**Crystals of four elements with a specified longitudinal speed of sound**

Among 11 crystals of four elements, a crystal is sought whose longitudinal speed of sound is 3.6 km/s ± 0.1 km/s. Candidates are calculated one by one with PET-OMat-S in UPET. The mean nearest-neighbour distance of each candidate is known from earlier calculations and is listed below.

| candidate | mean nearest-neighbour distance (Å) |
|---|---|
| Co2Ni3PdRu2 (Pmm2) | 2.55 |
| TiNb2CN2 (P-6m2) | 2.22 |
| Ti2V2Si3Ge (Pmmm) | 2.55 |
| CoNiRu2Si8 (P2/m) | 2.35 |
| ZrFe3Mo3Si6 (Cmm2) | 2.51 |
| NiAuSnSb (P3m1) | 2.66 |
| Ag4SiGeS6 (P1) | 2.29 |
| ZrIrMo2Si4 (Pm) | 2.49 |
| HfV2WN4 (P3m1) | 2.13 |
| ZrInAuPd (P4mm) | 2.90 |
| AlGa2In2As5 (Cm) | 2.52 |

Earlier results for crystals of four elements show that those with a larger mean nearest-neighbour distance mostly have a lower longitudinal speed of sound. This guides the choice of the next candidate.

1. CoNiRu2Si8 is calculated first. Its longitudinal speed of sound is 6.2 km/s.
2. The value is above the target, which calls for a larger mean nearest-neighbour distance. NiAuSnSb, at 2.66 Å, gives 3.7 km/s.

The tolerance is met, and this crystal is the one looked for. The search took two runs.